Our aim was to tune the share of Pb replaced by Al until the maximum zone-centre vibration frequency of Pb (fcc) came within 10.0 cm⁻¹ of 210.1 cm⁻¹. All runs were done in Quantum ESPRESSO 7.5 with PBEsol. Our choice was restricted to the settings we could actually run, which were 0, 25, 75 and 100 %.

At 25 %, the result is 102.7 cm⁻¹.

The result is too low. With only one point the direction is unclear, so we checked 75 % as well: 206.3 cm⁻¹.

That lies within the tolerance of the target, so no more runs are needed.